Which pressure brings InBN2 (P-4m2) to the set band gap

The question is at which pressure the band gap of InBN2 (P-4m2) comes to 1.602 eV, within 0.004 eV. It is settled by G0W0@PBEsol calculations run in VASP. Geometries come from an earlier relaxation with r2SCAN. The settings open to us are limited to 0, 1.5, 3 and 4.5 GPa.

A first calculation at 0 GPa yields 1.572 eV.

Result too low at the extreme setting used first. Only one side is left to try, starting with 3 GPa: 1.628 eV.

A linear estimate from the last two runs points to about 1.6 GPa. The closest available setting, 1.5 GPa, gives 1.601 eV.

The search ends with this run, as the result lies within the tolerance.